Searching among crystals that contain carbon for a crystal with a chosen bulk modulus

Among 15 crystals that contain carbon, one with a bulk modulus of 162 GPa within 9 GPa is sought. The calculations use LDA in CP2K 2026.2, one candidate at a time.

Earlier calculations already provide volume per atom for all candidates, summarised in this table.

| candidate | structure | volume per atom (Å³) |
|---|---|---|
| MoC | zinc blende | 12.343 |
| Si2Ge2PbC | Imm2 | 18.899 |
| SnC | P6_3mc | 15.217 |
| Si3GeC2 | I-4m2 | 12.762 |
| B2TeC | P3m1 | 12.168 |
| Ti4C3N | Pm-3m | 9.486 |
| GeSn6C | Pm | 26.475 |
| GeC | rock salt | 9.859 |
| Si3C5 | P-43m | 8.895 |
| SnC7 | P-43m | 7.710 |
| SiPbC2 | P3m1 | 13.355 |
| TiC | zinc blende | 12.491 |
| VC | rock salt | 8.553 |
| Si5C | Imm2 | 15.805 |
| Si5Ge2C | P-42m | 17.173 |

For crystals that contain carbon, earlier results indicate that bulk modulus mostly falls where volume per atom is larger. The search uses this to pick candidates. Starting with SnC, the calculation gives 146 GPa. The value lies below the target. A candidate with a smaller volume per atom is needed. SiPbC2, at 13.355 Å³, gives 161 GPa. With this result the crystal that was looked for has been found.